Which pressure brings the lattice parameter a of Zr4Ru2N (Fd-3m) to 12.26 Å? We accept results within 0.02 Å. Each run is done with UPET at the PET-OMat-S+D3(BJ) level. Only the settings 0, 4, 8 and 16 GPa are available for runs.

We start at 4 GPa. The result is 12.17 Å.

The last result is too low. The relevant physics is that pressure usually shortens the lattice parameters. 0 GPa lies on the side this suggests. Its result is 12.26 Å.

That is close enough to 12.26 Å. We stop after two runs.